The c-axis product of resistivity and mean free path of crystals of two elements and the search for a set value

The search covers 10 crystals of two elements. Target: a c-axis product of resistivity and mean free path of 30.515 ×10⁻¹⁶ Ω m², within 0.400 ×10⁻¹⁶ Ω m². Each run is one r2SCAN calculation in the unnamed plane-wave code for one candidate.

From earlier calculations, the volume per atom of each candidate is known:

```
candidate  structure  volume per atom (Å³)
PtIr            R-3m                14.727
TiIr3         I4/mmm                14.351
TaMo2         I4/mmm                16.318
CuRu         WC type                12.802
Al2Cu         P4/mmm                15.879
MoB2        I4_1/amd                 8.670
Nb2W3         I4/mmm                16.609
Al3Ag         P4/mmm                16.251
SrSi2         P6/mmm                22.707
PtSn       NiAs type                20.308
```

Earlier results for crystals of two elements give a useful rule. A larger volume per atom mostly comes with a larger c-axis product of resistivity and mean free path. So the volume per atom guides the choice.

For TaMo2, the first candidate, the c-axis product of resistivity and mean free path is 10.634 ×10⁻¹⁶ Ω m².

Since the result is too low, we choose a crystal with a larger volume per atom. This is SrSi2, at 22.707 Å³. Its result is 30.282 ×10⁻¹⁶ Ω m².

That matches the target. The search stops here.